Target: an electron affinity of 4.039 eV, within 0.070 eV. The candidates are 9 films with (10-10) faces. We run PBEsol+D3(BJ) calculations in GPAW, one crystal after another. We did not relax the structures again here. They had already been relaxed with PBEsol.

The table below shows the band gap for each candidate. These values come from earlier calculations.

\begin{tabular}{lrrr}
\hline
candidate & crystal structure & film & band gap (eV) \\
\hline
SiC(10-10) & P6\_3mc & 10.7 Å, H-capped & 2.53 \\
GaInO3(10-10) & P6\_3/mmc & 11.5 Å & 0.98 \\
AlAs(10-10) & wurtzite & 10.4 Å & 1.51 \\
Ga3Sb2P(10-10) & – & 11 Å, P at the surface & 0.43 \\
ZnBe3Cd2Te3Se3(10-10) & P31m & 12.2 Å & 1.76 \\
GaSb(10-10) & – & 11 Å, Sb at the surface & 0.46 \\
MgO(10-10) & wurtzite & 11.4 Å & 2.78 \\
GaN(10-10) & wurtzite & 8.3 Å & 1.71 \\
Ga3Sb2As(10-10) & – & 11 Å, As at the surface & 0.64 \\
\hline
\end{tabular}

We pick candidates using earlier results for films with (10-10) faces. In that group, a larger band gap mostly means a smaller electron affinity.

1. The first candidate is Ga3Sb2P(10-10). Its electron affinity comes out as 4.482 eV.
2. The result is above the target. The next candidate should have a larger band gap. We take GaInO3(10-10), whose band gap is 0.98 eV, and get 5.104 eV.
3. The result for GaInO3(10-10) does not follow the trend. The band gap is not the only thing that counts. Since the value is too high, we look for a larger band gap. GaN(10-10) has 1.71 eV. It gives 4.042 eV.

The result is close enough to the target. So this crystal is the one we wanted.